We look for the shear strain between [001] and [110] that brings the band gap of ZnTe (zinc blende) to 1.96 eV, allowing a deviation of 0.01 eV. Each run uses HSE06 in VASP. The crystal structures were relaxed beforehand with r2SCAN. The available settings are 0, +2.25, +4.5 and +6.75 %, and no other values can be run.

At +4.5 %, the first calculation gives 2.06 eV.

Since the result is too high and one point alone does not give a direction, a second run follows at +6.75 %. The result is 1.96 eV. No more runs are needed, since this result is within the tolerance of the target.